## Exercise: screening crystals of space group R3m that contain nitrogen for a chosen lattice parameter a

I look among 9 crystals of space group R3m that contain nitrogen for one with a lattice parameter a of 2.9161 Å, within 0.0200 Å. Each candidate is calculated separately with optB88-vdW in SIESTA.

Below is the mean atomic mass of all candidates, known before the search.

```json
[
  {"candidate": "InAuNCl", "mean atomic mass (u)": 90.3},
  {"candidate": "InBN2", "mean atomic mass (u)": 38.4},
  {"candidate": "InAgNCl", "mean atomic mass (u)": 68.0},
  {"candidate": "InCuNCl", "mean atomic mass (u)": 57.0},
  {"candidate": "BaHfN2", "mean atomic mass (u)": 86.0},
  {"candidate": "GaBN2", "mean atomic mass (u)": 27.1},
  {"candidate": "GaInN2", "mean atomic mass (u)": 53.1},
  {"candidate": "LiInNCl", "mean atomic mass (u)": 42.8},
  {"candidate": "AlIn4N5", "mean atomic mass (u)": 55.6}
]
```

In earlier results for crystals of space group R3m that contain nitrogen, the mean atomic mass and the lattice parameter a mostly rise together: a higher mean atomic mass usually means a larger lattice parameter a. I let this guide the search.

The first candidate is InAuNCl, and its lattice parameter a comes out as 3.5335 Å. This is too high, so I take a crystal with a lower mean atomic mass next: InBN2, whose mean atomic mass is 38.4 u. It gives 3.1042 Å. The result is above the target. I therefore choose GaBN2, with a lower mean atomic mass of 27.1 u, and get 2.9213 Å. This is the crystal I was after, which ends the search.